Using VASP and r2SCAN, we search for the pressure at which Li5Cl2F3 (R-3m) reaches a density of 2.46 g/cm³ within 0.01 g/cm³. Calculations are available only at the following settings: 0, 1.5, 3 and 6 GPa.

A first calculation at 6 GPa returns 2.63 g/cm³. Recall that pressure raises the density. The value so far being too high, the next run takes 1.5 GPa, and the result is 2.46 g/cm³. We have reached the target of 2.46 g/cm³ within the tolerance, so we stop.